## Which of the crystals that contain lithium has the wanted band gap

Calculations with vdW-DF3-opt2 in Quantum ESPRESSO are used, one candidate at a time, to find which of 12 crystals that contain lithium reaches a band gap of 2.996 eV, allowing 0.100 eV. The table below lists the volume per atom for each candidate, taken from earlier calculations.

<table>
<tr><th>candidate</th><th>structure</th><th>volume per atom (Å³)</th></tr>
<tr><td>LiGaSeS</td><td>I2_12_12_1</td><td>21.5</td></tr>
<tr><td>LiPd</td><td>CsCl type</td><td>13.0</td></tr>
<tr><td>Li2HfF6</td><td>P-31m</td><td>11.0</td></tr>
<tr><td>BaCaLi2Bi2</td><td>P-3m1</td><td>28.8</td></tr>
<tr><td>BaCaLi2As2</td><td>P-3m1</td><td>23.1</td></tr>
<tr><td>Li2Ga2TeSe3</td><td>C2</td><td>24.7</td></tr>
<tr><td>BaCaLi2Sb2</td><td>P-3m1</td><td>27.3</td></tr>
<tr><td>Li2GeSe3</td><td>Cm</td><td>23.6</td></tr>
<tr><td>Li2CdSnS4</td><td>I-42m</td><td>22.4</td></tr>
<tr><td>LiInSeS</td><td>I2_12_12_1</td><td>24.3</td></tr>
<tr><td>Li2Ga2TeO3</td><td>C2</td><td>17.2</td></tr>
<tr><td>LiNbO3</td><td>P4mm</td><td>12.6</td></tr>
</table>

Earlier results for crystals that contain lithium show that those with a larger volume per atom mostly have a smaller band gap, and this guides the choice of candidates.

The calculation for LiPd, the first candidate, yields a band gap of 0.000 eV.

As the result is too low, the search moves to a smaller volume per atom and takes Li2HfF6 (11.0 Å³), which comes out at 7.622 eV.

The last two results, taken on a straight line, point to a volume per atom of about 12.2 Å³, so LiNbO3 is chosen, whose volume per atom of 12.6 Å³ is closest among those left. It gives 1.882 eV.

The search ends here without a match. Taken together, the results so far and the rule that guided the search place the volume per atom of the wanted crystal between 11.0 Å³ and 12.6 Å³, yet none of the untried candidates falls in that range. The closest value found was that of LiNbO3, at 1.882 eV.